**Screening crystals of three elements for a chosen value of the effective hole mass**

Using vdW-DF3-opt1 in Quantum ESPRESSO, we calculate the effective hole mass of 8 crystals of three elements one at a time until one comes to 1.902 mₑ, within 0.020 mₑ. Before these calculations, the structures were relaxed using HSE06, which is not the method used for the values here. From earlier calculations, the candidates have these values of band gap:

```
candidate         band gap (eV)
Mg3CdSe4 (P-43m)          1.914
SiC3N4 (Pm)               1.516
MgCdSe2 (P-4m2)           1.376
Si3CN4 (Pm)               0.969
MgTiO3 (R3c)              3.590
SiCN2 (Pmn2_1)            1.586
MgCd3Se4 (P-43m)          0.918
MgCd4Te5 (R3m)            0.743
```

For crystals of three elements, previous results suggest that the effective hole mass is mostly larger where the band gap is larger. The choice is guided by this.

We calculate SiCN2 first and obtain 0.570 mₑ. The value is below the target, so we turn to a crystal with a larger band gap. For MgTiO3, at 3.590 eV, the result is 1.904 mₑ. So this crystal is the answer, matching 1.902 mₑ closely enough.